At which thickness of a film with (10-10) faces does the mean nearest-neighbour distance of Al3Cu2 (P-3m1) reach 2.4464 Å, within 0.0005 Å? This is answered here by calculations with PET-MAD-S 1.6 in UPET 0.3.1. For reference, the available settings are 3.6, 7.2, 10.8 and 14.4 Å, and no others.

At 10.8 Å, the first calculation yields 2.4473 Å.

This is too high. One run does not show which way to go, so a second run is made at 14.4 Å. It gives 2.4461 Å.

This falls within the tolerance, so the search is complete.